The aim was to find the share of Ni replaced by Pt for which the lattice parameter c of Hf2CoNi3Si4 (Cm) equals 7.5762 Å to within 0.0200 Å. To this end, PBEsol calculations were run with the unnamed code. No runs can be carried out except at 0, 33.3, 66.7 and 100 %.

Initially, 100 % was used, and 7.7727 Å was obtained.

A value above the target was obtained in the first run, which used a setting at one end of the range. The search is therefore continued on the one remaining side, with 66.7 %. The result is 7.5708 Å. The target of 7.5762 Å is thus met within the tolerance, and the search is ended after two runs.